A band gap of 2.4 eV, within 0.2 eV, is sought among 16 crystals that contain scandium. For this purpose, the candidates are calculated individually with SIESTA at the AM05 level. Values of mean nearest-neighbour distance from earlier calculations are given below for all candidates.

| candidate | structure | mean nearest-neighbour distance (Å) |
|---|---|---|
| ScInN2 | P-4m2 | 2.116 |
| Sc3InN | Pm-3m | 2.400 |
| LaScNb2O8 | I-4 | 1.958 |
| ScIn3N4 | P-43m | 2.126 |
| ScPO4 | I4_1/amd | 1.652 |
| YScAlN3 | P3m1 | 2.214 |
| ScAu | CsCl type | 2.902 |
| ScTaO4 | C2/m | 1.934 |
| YSc4N5 | I4/mmm | 2.213 |
| La2ScAlO6 | P-6m2 | 2.050 |
| Sc2SeO2 | I4/mmm | 2.274 |
| YScInN3 | P3m1 | 2.313 |
| ScN | zinc blende | 2.100 |
| ScTaO4 | Cmmm | 1.994 |
| ScAlO3 | C2/m | 1.835 |
| Y2ScAlO6 | P-6m2 | 2.015 |

Earlier results for crystals that contain scandium show that those with a larger mean nearest-neighbour distance mostly have a smaller band gap. This was used to guide the choice of candidates.

The calculation for ScPO4, chosen as the first candidate, gives 4.6 eV. Since the value is too high, the search moves to a larger mean nearest-neighbour distance. For La2ScAlO6, with 2.050 Å, 3.3 eV is obtained. Assuming a linear relation between the last two points, the target corresponds to a mean nearest-neighbour distance of roughly 2.326 Å. Among the candidates left, YScInN3 is closest at 2.313 Å, and it yields 1.1 eV. From a linear estimate, a mean nearest-neighbour distance of about 2.158 Å is expected to give the target. The calculation is therefore performed for ScIn3N4 (2.126 Å), the closest remaining candidate, giving 1.2 eV. This result is too low, so a crystal with a smaller mean nearest-neighbour distance is taken next: ScN, with a mean nearest-neighbour distance of 2.100 Å. It gives 2.4 eV. As this value lies within the tolerance of the target, the search among the crystals was concluded with this candidate.